Finding a crystal with a chosen surface energy among films with (110) faces

Among 10 films with (110) faces, the aim is to find one whose surface energy is 2.55 J/m², within 0.10 J/m². Each candidate is calculated in turn with PBEsol using GPAW 26.7.0. Earlier calculations provide the mean nearest-neighbour distance for all candidates, shown in the table.

| candidate | crystal structure | film | mean nearest-neighbour distance (Å) |
|---|---|---|---|
| BN(110) | zinc blende | 7.7 Å | 1.51 |
| GeSnTe2(110) | P4/mmm | 15.3 Å | 2.91 |
| ZnSnP2(110) | I-42d | 4.0 Å | 2.36 |
| Cs2RbI3(110) | I4/mmm | 7.5 Å | 3.67 |
| NiRu(110) | P4/mmm | 7.2 Å | 2.48 |
| MgTi(110) | CsCl type | 9.4 Å | 2.75 |
| CsCl(110) | rock salt | 7.3 Å | 3.39 |
| ScTaGa2As2(110) | F222 | 6.6 Å | 2.59 |
| LiSc2Pt(110) | Heusler | 4.6 Å | 2.68 |
| Mo6C5(110) | C2/m | 4.4 Å | 2.02 |

For films with (110) faces, earlier results suggest that the surface energy is mostly lower where the mean nearest-neighbour distance is larger. The choice of candidates follows this trend.

For the first candidate, Cs2RbI3(110), the result is 0.08 J/m². To bring the value up, a crystal with a smaller mean nearest-neighbour distance is chosen: ZnSnP2(110), at 2.36 Å. It gives 0.67 J/m². The result is below the target. The next candidate, BN(110), has a smaller mean nearest-neighbour distance of 1.51 Å and gives 3.16 J/m². That is too high, so a crystal with a larger mean nearest-neighbour distance comes next: Mo6C5(110), whose mean nearest-neighbour distance is 2.02 Å. It gives 2.52 J/m². With this result the target is met, and the search among the crystals is complete.